Tuning the volume per atom of HfTiB2 (Pmc2_1) by strain along [100] under uniaxial stress

To find the strain along [100] under uniaxial stress at which the volume per atom of HfTiB2 (Pmc2_1) comes to 11.47 Å³ within 0.02 Å³, we ran PBEsol calculations in CP2K 2026.2. Only the settings -2, -1, 0, +1 and +2 % were available for the runs.

A first run was made at +2 % and gave 11.78 Å³. Because stretching a crystal usually gives it more volume and the last result was too high, the next setting followed directly: 0 %. Its run gave 11.62 Å³. A straight line through the last two runs reached the target at about −1.9 %. The nearest available setting was −2 %, which gave 11.47 Å³. With that, the target was met and the search was closed.